The question is at which biaxial strain in the (0001) plane the density of CrNiSb (P-62m) reaches 7.87 g/cm³, within 0.01 g/cm³. This can be answered with calculations using PET-OMat-S in UPET 0.3.1. Runs can be set up at -0.5, 0, +0.5 and +1 %, but not at any setting other than these.

Starting at 0 %, the calculation gives 7.90 g/cm³. So far the result is too high, and because stretching a crystal usually lowers its density, the search moves to +1 %. That run gives 7.83 g/cm³. A linear estimate based on the last two runs suggests +0.43 %. The closest setting is +0.5 %, and the calculation there gives 7.86 g/cm³. This result is close enough to 7.87 g/cm³, and the search ends after three runs.